## Finding the pressure that gives Pt2Si (I4/mmm) a wanted lattice parameter a

We look for the pressure that brings the lattice parameter a of Pt2Si (I4/mmm) to 3.9088 Å, allowing a deviation of 0.0020 Å. The runs are PBEsol calculations carried out in VASP. Here the available settings are 0, 2.5, 5 and 7.5 GPa, and results exist for no others.

We begin at 0 GPa and obtain 3.9300 Å. We know that pressure usually shortens the lattice parameters. With the value so far too high, this tells us to continue with 2.5 GPa, and that run yields 3.9193 Å.

A straight line through the last two runs reaches the target at about 5.0 GPa. The nearest available setting is 5 GPa, which gives 3.9091 Å. This meets the target of 3.9088 Å within the tolerance, which ends the search.